# Searching over biaxial strain in the (100) plane for a target density in Ba3ZrTi2O9 (Amm2)

Our question: at what biaxial strain in the (100) plane does the density of Ba3ZrTi2O9 (Amm2) reach 5.55 g/cm³, within 0.01 g/cm³? We answer it with PBE calculations in VASP. We can only run the calculation at a fixed set of settings. These are 0, +1, +2 and +3 %.

Run one, at 0 %, gives 5.78 g/cm³. We are too high at the moment. Recall that stretching a crystal usually lowers its density. This points us to +2 %, which gives 5.63 g/cm³. Draw a straight line through the last two runs. It reaches the target at about +3.1 %. The nearest available setting is +3 %. It gives 5.56 g/cm³. That meets the tolerance. No further runs are needed.